Among 12 crystals of space group Imm2, one was sought with a transverse speed of sound of 2.239 km/s, within 0.060 km/s. The PET-OMat-S calculations, run in UPET, took one candidate at a time.

For each candidate, the mean nearest-neighbour distance was known from previous calculations. These values are collected in the following table.

```
candidate,mean nearest-neighbour distance (Å)
AlGa2In2P5,2.4328
Si3Ge7,2.4234
GaIn4Bi2P3,2.6593
CoNiRu,2.5053
LaZnCu,2.7870
Ga2InN3,1.9986
InB2Sb3,2.3996
Si2Ge3Sn,2.4806
CoNiCu,2.4865
Al2In3Sb3As2,2.6852
Fe2CoNi,2.4823
ZrHfS,2.6441
```

This rule held for crystals of space group Imm2 in earlier results: those with a larger mean nearest-neighbour distance mostly had a lower transverse speed of sound. It shaped the order of the search.

The first candidate was ZrHfS, with a transverse speed of sound of 2.618 km/s.

Since the value was above the target, LaZnCu was tried next, with a larger mean nearest-neighbour distance of 2.7870 Å. The result was 1.496 km/s.

The last two points, on a straight line, placed the target at a mean nearest-neighbour distance of about 2.6924 Å. Among those left, Al2In3Sb3As2 with 2.6852 Å came closest. Its result was 2.224 km/s.

With that result, the search had found its crystal after three runs.